**Finding the share of Si replaced by Ge at which SnSiO4 (P2) reaches the wanted formation energy**

Using PBE in VASP, I looked for the share of Si replaced by Ge that brings the formation energy of SnSiO4 (P2) to -1.864 eV/atom, to within 0.030 eV/atom. I should say that runs are possible at 0, 33.3, 66.7 and 100 % and at nothing in between.

At 100 %, the first calculation gave -1.474 eV/atom.

The first run was at one end of the available settings, and its result came out too high. That leaves only the settings on one side, so the next run used 33.3 %, which gives -1.849 eV/atom.

This result is close enough to -1.864 eV/atom, so no further runs are needed. The search took two runs in total.